The aim of this search is to find the strain along [0001] under uniaxial stress at which the density of GaBP2 (P3m1) reaches 3.72 g/cm³, within 0.01 g/cm³. Each run is a PBE calculation in VASP. No run can be made at settings other than -2, -1, 0, +1 and +2 %.

The first run, at 0 %, gives 3.69 g/cm³.

Because stretching a crystal usually lowers its density, and the value so far is too low, the workflow moves to -2 %. This run gives 3.74 g/cm³.

The last two results define a straight line that reaches the target at about -1.2 %. Since the closest setting available is -1 %, the next run uses it and gives 3.72 g/cm³.

This value matches 3.72 g/cm³ within the tolerance, which ends the search.